Using PBE in GPAW with local orbitals, we determined the pressure required for the minimum direct gap of HfSn3F10 (Pmmm) to equal 2.38 eV within 0.01 eV. Runs are available at 0, 3, 6, 9 and 12 GPa and at no other settings.

The first calculation, at 0 GPa, gave 2.42 eV. An extreme setting was used for the first run, and its value exceeded the target. The remaining candidates therefore all lay to one side of it. Moving to 3 GPa gave 2.38 eV. The result is within the tolerance, and no further runs were needed. In total the search took two runs.